# Screening crystals of space group P4/mmm for a given elastic constant C44

We searched 10 crystals of space group P4/mmm for one with an elastic constant C44 of 87 GPa, to within 4 GPa. Candidates were calculated one after the other with r2SCAN+rVV10 in the unnamed code.

From earlier calculations, the mean nearest-neighbour distance of each candidate is known. We list these values here.

\begin{tabular}{lr}
\hline
candidate & mean nearest-neighbour distance (Å) \\
\hline
Sr2ZrTiO6 & 2.143 \\
Mg2ZrTiO6 & 2.101 \\
CaPd5Se & 2.626 \\
BaMg4Si3 & 2.765 \\
CdPbS2 & 2.848 \\
ZrTiPb2O6 & 2.150 \\
HfAl2SnO6 & 1.973 \\
ScPb2SbO6 & 2.151 \\
Ca2ZrTiO6 & 2.120 \\
CaHfAl2O6 & 1.958 \\
\hline
\end{tabular}

For crystals of space group P4/mmm, earlier results indicate that the elastic constant C44 is mostly lower where the mean nearest-neighbour distance is larger. The choice of candidates follows this trend. We started with BaMg4Si3, which gives 52 GPa. This is below the target, so we turned to CaPd5Se, whose mean nearest-neighbour distance of 2.626 Å is smaller. Its result is 45 GPa. For CaPd5Se, the value moved away from the target instead of toward it. Clearly the mean nearest-neighbour distance is not the only factor, but the search goes on. Since the result is too low, we moved to a smaller mean nearest-neighbour distance and calculated ScPb2SbO6 (2.151 Å), obtaining 87 GPa. That matches the target of 87 GPa, so this is the crystal sought, found after three runs.